For MgO (rock salt), the volume per atom is to be brought to 9.721 Å³, within 0.030 Å³, by choice of biaxial strain in the (110) plane. Each run is a calculation with PBEsol in Quantum ESPRESSO 7.5. The set of settings for which results can be obtained is limited to 0, +1.2, +2.4 and +3.6 %.

Starting at 0 % gives 9.333 Å³. The current result is too low. It is known that stretching a crystal usually gives it more volume. The search therefore moves to +1.2 %, which yields 9.514 Å³.

Fitting a straight line to the last two runs gives roughly +2.6 %. The closest setting is +2.4 %, where the value is 9.701 Å³. The result lies within the tolerance, and the search stops here, after three runs.